# Finding a given volume per atom among crystals that contain barium

Which of 11 crystals that contain barium has a volume per atom of 25.11 Å³, within 0.50 Å³? The volume per atom is calculated with PBEsol in VASP, one candidate at a time. The following table gives the mean atomic mass, known in advance, for all candidates:

| candidate | structure | mean atomic mass (u) |
|---|---|---|
| BaHfFe2O6 | P4/mmm | 52 |
| Ba3RhSbO7 | I4mm | 62 |
| BaCaF4 | R-3m | 42 |
| BaBi2Cl8 | C2/m | 76 |
| BaN2 | I4/mmm | 55 |
| Ba2InSbO6 | Fm-3m | 61 |
| Ba3ZrSn2O9 | P4/mmm | 59 |
| BaHfMnWO6 | F-43m | 65 |
| BaGeH2O4 | I-42d | 34 |
| BaTi3O6 | P4/mmm | 38 |
| Ba2GeTe3 | P-3m1 | 122 |

For crystals that contain barium, mean atomic mass and volume per atom mostly rise together in earlier results. A higher mean atomic mass thus points to a larger volume per atom. This rule is limited to crystals that contain barium. BaGeH2O4 is calculated first and gives 12.52 Å³. This is too low. The next candidate should have a higher mean atomic mass. BaBi2Cl8, at 76 u, gives 25.25 Å³. This crystal is the one we were looking for. The search ends after two runs.